Which of 12 crystals of two elements attains a volume per atom of 17.2 Å³, within a tolerance of 1.0 Å³? Candidates are calculated in turn, at the PBE level in VASP.

The following table lists the known mean atomic mass of all candidates.

```
candidate            mean atomic mass (u)
BeI2 (P4/mmm)                          88
LiMo2 (cubic Laves)                    66
BeH4 (I4/mmm)                           3
LaRu2 (cubic Laves)                   114
KI (zinc blende)                       83
Si3Cl2 (P-3m1)                         31
Ti5C (P-62m)                           42
HgTe (P-43m)                          164
Ir2Mo3 (Pm-3m)                        134
Al2Co (cubic Laves)                    38
Si5C19 (P3m1)                          15
B3N (Fd-3m)                            12
```

Which candidate to try is decided with reference to crystals of two elements, for which earlier work shows that a higher mean atomic mass is mostly accompanied by a larger volume per atom. We begin with Si5C19, which gives 7.9 Å³. This is too low, so a crystal with a higher mean atomic mass is taken next: Ti5C, whose mean atomic mass is 42 u. It gives 15.0 Å³. Being too low, the result points towards a higher mean atomic mass. The choice falls on LiMo2 (66 u), which gives 17.0 Å³. This is the crystal that was looked for, and no further candidates need be examined.